The aim of this search is to identify, among 14 crystals that contain arsenic, one whose band gap equals 0.39 eV to within 0.09 eV. Each candidate was calculated individually with VASP 6.6.1 at the HLE16 level. Structural relaxation had been carried out with r2SCAN before the present calculations. The mean atomic mass of each candidate is already known and is listed below.

```
candidate      structure  mean atomic mass (u)
Al5As3P2             R3m                 42.16
In4SbAs2P            R3m                 95.23
Al6SbAsP4           C222                 40.21
Al4SbAs2P            R3m                 51.31
Ga5As3P2             R3m                 63.53
Al2Ga4Sb3As3        P3m1                 76.91
In6SbAsP4           C222                 84.12
FeAsSe            P2_1/c                 69.91
Ga4In2Sb3As3        P3m1                 91.55
Zn4Sn4Sb2AsP5         P1                 75.60
Ga6SbAsP4           C222                 61.58
Al2Ga3As5            R3m                 63.77
In5As3P2             R3m                 86.08
Ga4SbAs2P            R3m                 72.68
```

Earlier results for crystals that contain arsenic show that those with a higher mean atomic mass mostly have a smaller band gap, and this trend was used to guide the choice of candidates.

The first calculation, for Ga6SbAsP4, yields a band gap of 1.28 eV. Being above the target, this result points to a higher mean atomic mass. Al2Ga4Sb3As3, with 76.91 u, was therefore calculated next and gives 0.18 eV. A straight line through the last two results puts the target at a mean atomic mass of about 73.98 u. Of the remaining candidates, Ga4SbAs2P comes closest (72.68 u), and it gives 0.00 eV. That Ga4SbAs2P lies further from the target than expected shows that the mean atomic mass is not all that matters. As the result falls short of the target, we turned to Al2Ga3As5, whose mean atomic mass is lower (63.77 u). The calculated value is 1.13 eV. A linear estimate from the two most recent results places the target near a mean atomic mass of 69.60 u. The nearest remaining candidate is FeAsSe, with 69.91 u, which yields 0.33 eV. This crystal is therefore the one sought, and the search ends here.